We looked for a Fermi velocity of 3.391 ×10⁵ m/s, within 0.200 ×10⁵ m/s, among 14 crystals of space group P4/nmm. One candidate at a time was calculated with PBEsol in Quantum ESPRESSO 7.5.

Earlier calculations provide the mean nearest-neighbour distance for every candidate. These values are given in the following table.

| candidate | mean nearest-neighbour distance (Å) |
|---|---|
| CuAg | 2.566 |
| TiCo | 2.389 |
| TiPt | 2.592 |
| AgMo | 2.668 |
| NiRu | 2.513 |
| TiGe | 2.559 |
| TiNi | 2.474 |
| TaMo | 2.743 |
| TiPd | 2.595 |
| AlAg | 2.785 |
| NiCu | 2.448 |
| IrRu | 2.670 |
| ZrCu | 2.681 |
| TiRh | 2.504 |

Among crystals of space group P4/nmm, a larger mean nearest-neighbour distance mostly goes with a higher Fermi velocity, according to earlier results. We use this to guide the search.

We started with CuAg, which gave 10.928 ×10⁵ m/s. Since the value was above the target, we chose a crystal with a smaller mean nearest-neighbour distance. The choice was NiCu, at 2.448 Å, which gave 2.662 ×10⁵ m/s. From the last two results, a linear estimate puts the target at a mean nearest-neighbour distance of roughly 2.458 Å. Among those left, TiNi is nearest with 2.474 Å. It yielded 2.042 ×10⁵ m/s. With TiNi, the result moved away from the target. This shows that the mean nearest-neighbour distance is not the whole story. With the result below the target, we turned to NiRu, whose mean nearest-neighbour distance of 2.513 Å is larger. It yielded 3.513 ×10⁵ m/s. It is therefore the crystal that was looked for. The search required four runs.